**Matching a set minimum direct gap across crystals of three elements**

Among 10 crystals of three elements, one with a minimum direct gap of 1.54 eV is sought. The tolerance is 0.10 eV. Calculations run one by one with SIESTA and PBEsol+D3. The crystal structures had been relaxed beforehand with PBEsol. The table gives the known mean atomic mass for every candidate.

| candidate | mean atomic mass (u) |
|---|---|
| Ga2CdSe4 (I-4) | 81.11 |
| GaAlSb2 (P-4m2) | 85.06 |
| GaAlAs2 (P-4m2) | 61.64 |
| MgSiN2 (Pna2_1) | 20.10 |
| GaAlN2 (P-4m2) | 31.18 |
| LiAlO2 (P4_12_12) | 16.48 |
| Zn7Se2S5 (I-4m2) | 55.42 |
| AlB2N3 (I-4m2) | 15.10 |
| InB3N4 (P-43m) | 25.41 |
| GaAlP2 (P-4m2) | 39.66 |

Earlier results for crystals of three elements show a trend. Those with a higher mean atomic mass mostly have a smaller minimum direct gap. This guides the choice of candidate. For GaAlAs2, the first candidate, the minimum direct gap is 1.15 eV. A result that is too low calls for a lower mean atomic mass. The candidate GaAlP2 has 39.66 u. It yields 1.56 eV. This is the crystal sought. The search stops after two runs.